Exercise: setting the minimum direct gap of Pb2TeS (Pmm2) by changing the biaxial strain in the (100) plane

Using PBE in GPAW 26.7.0, we search for the biaxial strain in the (100) plane at which the minimum direct gap of Pb2TeS (Pmm2) equals 0.521 eV within 0.010 eV. Before these calculations, all structures were relaxed with r2SCAN. The available runs cover -3, -1.5, 0, +1.5 and +3 %, and no other settings.

At +3 %, the first calculation gives 0.628 eV. With 0 %, the next run gives 0.545 eV. This is the only direction left, because the first run used the last setting at one end of the range and its value was too high. A straight line through the last two runs reaches the target at about −0.9 %. The nearest available setting is −1.5 %, which gives 0.487 eV. Between −1.5 % and 0 % there is no other setting to try, and the target of 0.521 eV falls between their results. Neither result is within the tolerance. We report 0 % as the closest, with 0.545 eV, and note that a straight line between the two results crosses 0.521 eV at about −0.6 %.